The ionisation energy of CdPbTe2 (R-3m) is to be brought to 4.734 eV, within 0.030 eV, by choice of the thickness of a film with (10-10) faces. Runs at several settings are calculated with PBE in VASP. No settings other than 3.9, 5.2, 6.5 and 7.8 Å are accessible for the runs.

A first run at 3.9 Å gives 4.212 eV. Too low a value was returned by the first run, made at an extreme setting. This left settings on a single side, of which 5.2 Å was taken next. It gave 4.639 eV.

The last step went the right way but not far enough, so 6.5 Å is tried next. It gives 4.734 eV. This result is accepted, as it falls within the tolerance of the target. The search required three runs.

All runs described above are listed in the table below, in the order in which they were carried out.

| thickness (Å) | ionisation energy (eV) |
|---|---|
| 3.9 | 4.212 |
| 5.2 | 4.639 |
| 6.5 | 4.734 |